**Dependence of the Debye temperature of GaBAs2 (R3m) on biaxial strain in the (0001) plane**

The question addressed was at what biaxial strain in the (0001) plane the Debye temperature of GaBAs2 (R3m) would be 424.8 K, with a tolerance of 1.0 K. It was answered by a series of PBEsol calculations in Quantum ESPRESSO 7.5. Runs were possible only at the following settings: 0, +0.8, +1.6 and +2.4 %.

At 0 %, the initial calculation yielded 438.5 K. Because the opening run sat at an extreme of the range and its result exceeded the target, the search continued from the one side left open. Setting +1.6 % was tried next and yielded 428.5 K. A linear estimate put the target at approximately +2.19 %. The closest setting that could be used was +2.4 %, where the result was 422.7 K. No available setting met the tolerance. The target, 424.8 K, fell between the results at +1.6 % and +2.4 %, and of these +2.4 % came nearest, giving 422.7 K. Linear interpolation between them suggested a setting of about +2.11 %.

The runs were made in the order shown in the table below.

| strain (%) | elastic Debye temperature (K) |
|---|---|
| 0 | 438.5 |
| 1.6 | 428.5 |
| 2.4 | 422.7 |